### The elastic constant C44 of crystals of space group R-3m that contain tungsten and a search for a set value

We look for a crystal among 14 crystals of space group R-3m that contain tungsten with an elastic constant C44 of 123.51 GPa. A result within 7.00 GPa counts. Each candidate is calculated on its own with MACE-MPA-0 in MACE.

The following table gives the formation energy of every candidate, taken from earlier calculations.

\begin{tabular}{lr}
\hline
candidate & formation energy (eV/atom) \\
\hline
Hf2V2WC5 & -0.518 \\
Hf3W2N5 & -1.076 \\
Ti2V2WC5 & -0.561 \\
Ta2V2WC5 & -0.377 \\
AgW3 & 0.474 \\
MnW3 & 0.082 \\
Zr2W3N5 & -0.670 \\
Co3AgW2 & 0.447 \\
Hf4WSi5 & -0.363 \\
Al2FeCo4W & -0.264 \\
Zn12WMo & -0.001 \\
TiAl3Co3W & -0.181 \\
TiCo4W & -0.132 \\
Hf4WC5 & -0.816 \\
\hline
\end{tabular}

Among crystals of space group R-3m that contain tungsten, a higher formation energy mostly goes with a lower elastic constant C44. This is known from earlier results. It guided my choice.

First we calculate Ti2V2WC5. It gives 225.95 GPa.

Since the result is too high, we look for a higher formation energy. MnW3 has 0.082 eV/atom. Its result is 126.94 GPa.

This is within the tolerance. So this crystal is the one, found after two runs.